Matching a target volume per atom within crystals of space group Pmmm

Which of 15 crystals of space group Pmmm has a volume per atom of 11.0 Å³, within 0.3 Å³? The volume per atom is calculated with PBEsol in the unnamed code, one candidate at a time.

The mean atomic mass of each candidate is known beforehand. The values are:

| candidate | mean atomic mass (u) |
|---|---|
| ZrTi3N4 | 36.4 |
| NiAgW2 | 133.6 |
| MnFe2Co3Ni2 | 57.6 |
| Fe3Ni5Pt3Ir | 103.2 |
| HfTi3N4 | 47.3 |
| Pb4Se3S | 137.2 |
| InFe3CoIr3 | 114.7 |
| BaSrZrNbO6 | 50.5 |
| Ba2ScCu3O7 | 47.9 |
| Sc3AlN4 | 27.2 |
| TiGeO4 | 30.7 |
| MnCo3Pd2Pt2 | 104.3 |
| Fe2Ni3Ru3 | 73.9 |
| HfTaSi2 | 103.9 |
| TiAl3 | 32.2 |

Earlier results for crystals of space group Pmmm show that those with a higher mean atomic mass mostly have a larger volume per atom. This guides the choice of candidates.

1. We start with MnCo3Pd2Pt2, which gives 12.9 Å³.
2. This is too high, so a crystal with a lower mean atomic mass is taken next: Fe2Ni3Ru3, with 73.9 u. It gives 11.7 Å³.
3. From a linear estimate, the target corresponds to a mean atomic mass of roughly 56.2 u. We therefore calculate MnFe2Co3Ni2, whose mean atomic mass of 57.6 u is nearest to this, and obtain 10.8 Å³.

MnFe2Co3Ni2 meets the target with 10.8 Å³, after three runs.